Here is the question. At which pressure does the minimum direct gap of LuNbO4 (P-4m2) reach 1.98 eV, within 0.01 eV? We answer it with PBE calculations in FLEUR. The atoms were not relaxed in these runs. That step had been done before, with PBEsol. The catch is that runs exist for 0, 5, 10 and 20 GPa and for nothing in between.

The first run is at 5 GPa. It gives 1.95 eV. The value is below the target. We do not yet know the direction, so the next run is at 10 GPa. That gives 1.92 eV. Draw a straight line through the last two runs. It hits the target at about 0.0 GPa. The nearest setting we can use is 0 GPa, and it gives 1.98 eV. This meets the target 1.98 eV within the tolerance. No more runs are needed.